For BeO (wurtzite), the minimum optical phonon frequency depends on strain along [0001] under uniaxial stress. Which value gives 318.39 cm⁻¹, within 0.80 cm⁻¹? PBEsol calculations in Quantum ESPRESSO 7.5 decide. Each run must use one of the listed settings. These are -3, -1.5, 0, +1.5 and +3 %.

We start at 0 %. The result is 322.24 cm⁻¹.
The result is too high. One run says nothing about direction. So -1.5 % is tried. The result is 326.49 cm⁻¹.
Next comes a linear estimate. The last two runs point to about +1.4 %. At +1.5 %, the closest setting, the result is 318.55 cm⁻¹.
The result matches 318.39 cm⁻¹ within the tolerance. We stop here.